### Search over biaxial strain in the (010) plane for a target volume per atom of GeSnTe4 (Cmc2_1)

For GeSnTe4 (Cmc2_1), I searched for the biaxial strain in the (010) plane that brings the volume per atom to 29.608 Å³ ± 0.010 Å³. All runs used LDA in CP2K. In this setup, runs are possible only at -0.75, 0, +0.75 and +1.5 %.

Starting point: −0.75 %, result 29.487 Å³. So far the result is too low. It is known that stretching a crystal usually gives it more volume. On that basis I continued with 0 %, which gave 29.515 Å³.

The value moved the right way, but not enough. The next run, at +1.5 %, gave 29.754 Å³. The linear estimate from the two latest runs is +0.58 %. Taking the nearest setting, +0.75 %, I obtained 29.602 Å³. The result lies within the tolerance of the target, so no further runs are needed.